Aim: the biaxial strain in its plane that brings the work function of ZrSnTe4 (single layer) to 5.322 eV, within 0.020 eV. Method: revPBE in VASP. For the structures, I used those obtained earlier by relaxation with PBE. The protocol allows runs at -2, -1, 0, +1 and +2 % and at no other settings.

The first run, at -1 %, gives 5.110 eV. The value is too low, but I do not yet know the direction. At +1 %, I obtain 5.260 eV. From a straight line through the last two results, I expect the target near +1.8 %. At +2 %, the nearest setting I can use, the result is 5.330 eV. The result lies within the tolerance. I end the search after three runs.